### Finding the pressure that gives Sr4ScNbSe8 (C2/m) a chosen lattice parameter b

The goal is the pressure at which Sr4ScNbSe8 (C2/m) has a lattice parameter b of 5.01 Å, to within 0.01 Å. Each run uses PBE in GPAW. The available settings are 0, 2, 4 and 6 GPa. No others can be computed.

We start at 2 GPa and get 5.05 Å. Current value: too high. Because pressure usually shortens the lattice parameters, we move to 6 GPa. Result: 4.97 Å.

A straight line through the last two results points to 4.0 GPa. The nearest setting we can use is 4 GPa. It gives 5.00 Å. Close enough to the target of 5.01 Å. The search ends after three runs.